Problem: at which biaxial strain in the (010) plane does the band gap of TaNbO5 (Pmc2_1) reach 2.659 eV, to within 0.007 eV? We answer this with LDA calculations in the unnamed code. Keep in mind that calculations are available only at -1, 0, +1 and +2 %, so the answer has to be one of these settings.

Starting at 0 %, we find 2.743 eV.

This is too high, and one run does not tell us which way to go. A second run at +2 % gives 2.659 eV.

This meets the target of 2.659 eV within the tolerance, so no further runs are needed.